## Which biaxial strain in the (100) plane gives TiNbV2O8 (Cmmm) the maximum atomic spin moment we want

Here's the question. At what biaxial strain in the (100) plane does the maximum atomic spin moment of TiNbV2O8 (Cmmm) reach 1.02 μB, within 0.01 μB? We answer it with PBEsol calculations in the unnamed code. We can't pick any setting we like. We can run at -1.2, 0, +1.2 and +2.4 %, and only there.

Start with +2.4 %. It comes out at 1.08 μB. Too high at the extreme setting. So we can drop that end and look only the other way. +1.2 % is next. The result is 1.05 μB.

The straight line through the last two results reaches the target near 0.0 %. So next is 0 %, the closest we have. That gives 1.02 μB. That is within the tolerance. We stop here.